For Mn4Cu4As3P (Amm2), which biaxial strain in the (001) plane gives a mean nearest-neighbour distance of 2.353 Å, within 0.002 Å? Each run is a PBEsol calculation in VASP 6.6.1. Only the following settings are available: -2, -1, 0, +1 and +2 %.

The first run is at -1 %. It gives 2.348 Å. Because stretching a crystal usually moves its atoms apart and the current value is too low, the next setting to try is +1 %. This yields 2.364 Å.

The last two runs define a straight line. It hits the target near -0.4 %. The run at 0 %, the nearest setting, gives 2.356 Å. Neighbouring settings -1 % and 0 % bracket the target 2.353 Å. Both results miss the tolerance. So no available setting works. The nearest result belongs to 0 %: 2.356 Å. Interpolating linearly gives about -0.4 %.